Searching among crystals that contain gallium for a crystal with a target effective hole mass

Which of 10 crystals that contain gallium has an effective hole mass of 0.333 mₑ, within 0.010 mₑ? The effective hole mass is calculated for one candidate at a time with MS2 in VASP 6.6.1. Structural relaxation was not part of these runs. It had been done before, with PBEsol. The following values of minimum direct gap come from earlier calculations on the candidates.

```json
[
  {"candidate": "AlGa4InN6 (P3m1)", "minimum direct gap (eV)": 1.1},
  {"candidate": "Ga3InP4 (R3m)", "minimum direct gap (eV)": 1.5},
  {"candidate": "Sc2GaIn2N5 (Cm)", "minimum direct gap (eV)": 2.1},
  {"candidate": "Al7GaSb4As4 (Cm)", "minimum direct gap (eV)": 0.8},
  {"candidate": "AlGaInAs3 (Imm2)", "minimum direct gap (eV)": 0.9},
  {"candidate": "Y5GaN6 (P-6m2)", "minimum direct gap (eV)": 1.2},
  {"candidate": "AlGaInP3 (Imm2)", "minimum direct gap (eV)": 1.9},
  {"candidate": "Y2Sc2GaN5 (R3m)", "minimum direct gap (eV)": 1.5},
  {"candidate": "LiGaTeS (R3m)", "minimum direct gap (eV)": 1.9},
  {"candidate": "Sc2AlGaO6 (R3)", "minimum direct gap (eV)": 5.0}
]
```

A guide for the search comes from earlier results for crystals that contain gallium. Within this group, a larger minimum direct gap mostly goes with a larger effective hole mass.

We start with Sc2AlGaO6. Its effective hole mass comes out as 1.570 mₑ.

Since the value is too high, the next crystal should have a smaller minimum direct gap. The choice is Y5GaN6, at 1.2 eV, and it yields 0.325 mₑ.

With this the search is complete. This crystal meets the target of 0.333 mₑ within the tolerance.